Searching crystals of space group Fdd2 for a target band gap

Which of 13 crystals of space group Fdd2 has a band gap of 2.02 eV, within 0.10 eV? We calculate the band gap one candidate at a time with PBE in CP2K. The crystal structures used here had been relaxed beforehand with PBEsol.

The mean atomic mass of each candidate is known beforehand and is shown below.

```
candidate  mean atomic mass (u)
NaBiS2                       74
Ta2Te2S9                     70
Sc2O3                        28
In2O3                        56
Bi2O3                        93
TiSiGe                       50
Ta2Te2Se9                   102
V2Te2O9                      39
Ca2Pd2Ge                     73
Ta2Te2O9                     59
ZrHfN2                       74
Nb2Te2O9                     45
ZrP2S6                       38
```

For crystals of space group Fdd2, earlier calculations suggest that the mean atomic mass and the band gap tend to move in opposite directions: a higher mean atomic mass mostly means a smaller band gap. That guides which candidate to try. We start with NaBiS2, which gives a band gap of 0.79 eV. Too low a value calls for a lower mean atomic mass. The candidate TiSiGe, with 50 u, is calculated next and gives 0.00 eV. With TiSiGe, the result went the wrong way despite the rule of thumb. The mean atomic mass is not the whole story, but we continue. To bring the value up, the next candidate has a lower mean atomic mass: Sc2O3 (28 u). It returns 2.63 eV. Following a straight line through the two latest results, we aim for a mean atomic mass of about 33 u. That points to ZrP2S6 (38 u), which gives 2.03 eV. That matches the target of 2.02 eV, and the search ends after four runs.